For 15 films with (100) faces I look for an ionisation energy of 3.61 eV, allowing 0.10 eV. The ionisation energy is calculated in SIESTA with LDA, one candidate after another. Before these calculations I relaxed the crystal structures with a different method, PBE. From earlier calculations, the candidates have the band gaps shown here.

| candidate | crystal structure | film | band gap (eV) |
|---|---|---|---|
| NaAg4Br5(100) | C2/m | 12.0 Å | 0.785 |
| AlGaO3(100) | C2/m | 11.8 Å | 2.832 |
| MgGeN2(100) | Pna2_1 | 13.9 Å | 1.283 |
| HfWO4(100) | P-1 | 5.0 Å | 0.351 |
| TiWO5(100) | Pmn2_1 | 5.7 Å | 1.700 |
| Mg3PN(100) | Pnma | 11.8 Å | 1.276 |
| AlIn2Sb3(100) | I-4m2 | 4.6 Å | 1.092 |
| SiGe5(100) | I-4m2 | 8.1 Å, H-capped | 0.982 |
| ZnCd4Te5(100) | Imm2 | 4.6 Å | 2.165 |
| Li3PS4(100) | I-42m | 5.6 Å | 2.533 |
| GaIn2N3(100) | Cmc2_1 | 10.4 Å | 0.541 |
| GaAlAs2(100) | P-4m2 | 18.3 Å | 0.925 |
| CaZrO3(100) | Pnma | 11.6 Å | 3.847 |
| AlIn2SbAs2(100) | Imm2 | 8.7 Å | 0.893 |
| HfO2(100) | Pca2_1 | 5.3 Å | 3.914 |

I choose candidates with the help of earlier results for films with (100) faces: in these, the band gap and the ionisation energy mostly rise together, so a larger band gap points to a higher ionisation energy.

Beginning with GaAlAs2(100), I get 5.18 eV.

Since the result lies above the target, I choose a candidate with a smaller band gap. It is HfWO4(100) (0.351 eV), and the result is 3.59 eV.

This crystal fits 3.61 eV, and it ends the search after two runs.